Using SIESTA and RPBE, we search for the thickness of a film with (100) faces at which YSc2InN4 (I4/mmm) reaches a minimum direct gap of 1.09 eV within 0.02 eV. All geometries come from an earlier relaxation with PBEsol. Calculations are available only at the following settings: 4.6, 7, 9.3 and 11.6 Å.

We begin at 4.6 Å and obtain 1.35 eV. Here the first result is too high, and it came from an extreme setting. That leaves settings on one side only. Taking 7 Å next, we obtain 1.08 eV. With this result inside the tolerance, the search ends after two runs.